### Finding a crystal with a target band gap among crystals that contain strontium

The aim is to find, among 16 crystals that contain strontium, one with a band gap of 2.195 eV to within 0.200 eV. I compute the band gap for one candidate at a time using HSE06@PBE in GPAW. For the crystal structures, I relied on a prior relaxation performed with PBEsol. The following table lists the mean atomic mass of all candidates, which is known beforehand.

```
candidate	structure	mean atomic mass (u)
SrCl2	Pnnm	53
Sr2MoPbO6	Fm-3m	57
SrZnO2	Pnma	46
Sr2TaGaO6	I4/m	52
SrCa3F8	Pm-3m	30
SrTe	rock salt	108
Sr2SO	R-3m	56
Sr3BiN	Pm-3m	97
Sr2ZrHfO6	Pmm2	54
BaSrBrN	P2/m	80
SrCaH4C2Cl2O6	Cm	20
BaSrNbBiO6	I-4	62
Sr2ZnTeO6	Fm-3m	46
SrCd3F8	Pm-3m	48
SrInAs	P3m1	92
Sr4PtO6	R-3c	58
```

In earlier results for crystals that contain strontium, candidates with a higher mean atomic mass mostly showed a smaller band gap. I choose the next candidate accordingly.

For the first candidate, SrInAs, the calculation gives 0.577 eV. With the result below the target, I move to BaSrBrN, whose mean atomic mass of 80 u is lower. The calculation gives 2.224 eV. The value agrees with 2.195 eV within the tolerance, so this crystal is the answer to the search.